# Which biaxial strain in its plane gives Bi5SbTe9 (single layer) the desired minimum direct gap

The goal is a minimum direct gap of 1.148 eV for Bi5SbTe9 (single layer), within 0.004 eV. We vary the biaxial strain in its plane and calculate with LDA in GPAW. The structures come from an earlier relaxation with PBEsol. Calculations are available only at -1, -0.5, 0, +0.5 and +1 %.

Run one uses 0 % and gives 1.115 eV. This falls short of the target. A single run gives no direction. At +1 %, the result is 1.066 eV. Drawing a straight line through the last two results points to about -0.67 %. At the nearest setting, -0.5 %, the result is 1.133 eV. A linear estimate from the last two runs gives about -0.84 %. We run at -1 %, the closest setting, and obtain 1.150 eV. The target is reached within the tolerance. In total, four runs were made.